Dependence of the density of YSe (rock salt) on the pressure

This section determines the pressure that brings the density of YSe (rock salt) to 6.08 g/cm³, to within 0.01 g/cm³, using PBEsol as implemented in VASP. Calculations are available only at the settings 0, 0.5, 1 and 1.5 GPa.

The search begins at 0 GPa, where the result is 6.05 g/cm³. At this stage the value was too low. It is known that pressure raises the density. The search therefore turned to 0.5 GPa, and the result was 6.08 g/cm³. Since this value is within the tolerance of the target value, no further runs are needed.